### Finding the biaxial strain in the (0001) plane that gives BN (P6_3/mmc) a target band gap

The question addressed here is what biaxial strain in the (0001) plane gives BN (P6_3/mmc) a band gap of 5.131 eV, to within 0.020 eV. Each step is a calculation with G0W0@PBE, carried out in VASP 6.6.1. The calculations use structures previously relaxed with a different method, rev-vdW-DF2. The available settings are limited to -2, -1, 0, +1 and +2 %.

Run 1 is at 0 % and gives 5.077 eV.

This is too low, and a single run does not show which direction to take, so a second run is made at −1 %. It gives 5.187 eV. Between the neighbouring settings −1 % and 0 % the result passes through 5.131 eV, but no available setting lands within the tolerance. The best is 0 %, which gave 5.077 eV. By linear interpolation the target would be reached at about −0.5 %.